## Which of the crystals that contain sulfur has the transverse speed of sound we want

Here we have 9 crystals that contain sulfur, and we want the one whose transverse speed of sound is 3.7 km/s, give or take 0.1 km/s. The transverse speed of sound of each candidate gets calculated with r2SCAN in GPAW, one after the other. Earlier calculations have the volume per atom for all the candidates, listed below.

| candidate | structure | volume per atom (Å³) |
|---|---|---|
| NbS | I4_1md | 15.59 |
| Ga2GeS | I-42d | 22.19 |
| Pb4SeS3 | Pmmm | 27.27 |
| Zn2AlAgS4 | I-42m | 20.34 |
| Li2S | antifluorite | 15.55 |
| PbS | rock salt | 26.56 |
| TlAgS2 | I-42d | 25.71 |
| Sn4Se3S | Pm-3m | 26.44 |
| ZnS | zinc blende | 19.45 |

Here is what guides the choice: among crystals that contain sulfur, a larger volume per atom mostly goes with a lower transverse speed of sound, going by earlier results.

We start with Ga2GeS, whose transverse speed of sound comes out as 2.9 km/s. The result lies below the target. The next candidate therefore has a smaller volume per atom, namely ZnS at 19.45 Å³, and gives 3.0 km/s. Below the target. Next is NbS, whose volume per atom is smaller at 15.59 Å³, giving 3.9 km/s. Between 15.59 Å³ and 19.45 Å³: that's the volume per atom the wanted crystal should have, judging by the results and the rule we followed. Unfortunately, none of the untried candidates has a volume per atom in that interval, so there's nothing left to pick. Of the three runs we made, the one that got nearest was for NbS, at 3.9 km/s.